# Target volume per atom within a set of crystals of space group I-42m

Which of 10 crystals of space group I-42m has a volume per atom of 32.62 Å³, within 0.80 Å³? We calculate the volume per atom for one candidate at a time, with MACE-MPA-0 in MACE.

Each candidate's mean atomic mass is known beforehand:

| candidate | mean atomic mass (u) |
|---|---|
| KScTi2O6 | 27.6 |
| ZrGe3O8 | 36.4 |
| Mg2ZnCdSe4 | 67.8 |
| LuScAl2O6 | 37.0 |
| AlGaCu2S4 | 44.0 |
| CoAg2SnS4 | 65.2 |
| Mg4Te3Se | 69.9 |
| LaYTi2O6 | 42.0 |
| Al3GaSb4 | 79.7 |
| AlGaAg2S4 | 55.1 |

The choice is guided by earlier results for crystals of space group I-42m: there, a higher mean atomic mass mostly means a larger volume per atom.

We start with CoAg2SnS4. Its volume per atom comes out as 22.73 Å³.

Too low. We move to a higher mean atomic mass and take Mg4Te3Se (69.9 u), which gives 32.17 Å³.

With the target, 32.62 Å³, met, this is the crystal sought. The search ends after two runs.